# The in-plane stress of BAs (zinc blende) as a function of biaxial strain in the (001) plane: search for the target value

For BAs (zinc blende), the biaxial strain in the (001) plane giving an in-plane stress of -7.80 GPa within 0.70 GPa is located with PET-OMat-S calculations in UPET 0.3.1. Results can be obtained at -2.4, -1.2, +1.2 and +2.4 % and at no intermediate or additional settings.

The first run, at +2.4 %, gives 6.19 GPa.

It is known that more stretching needs more tensile stress. With the current value too high, +1.2 % was therefore chosen next, and 3.20 GPa was obtained.

A linear estimate from the last two runs puts the target near -3.2 %. At -2.4 %, the closest setting available, -7.78 GPa is obtained.

This is within the tolerance, and the search ends.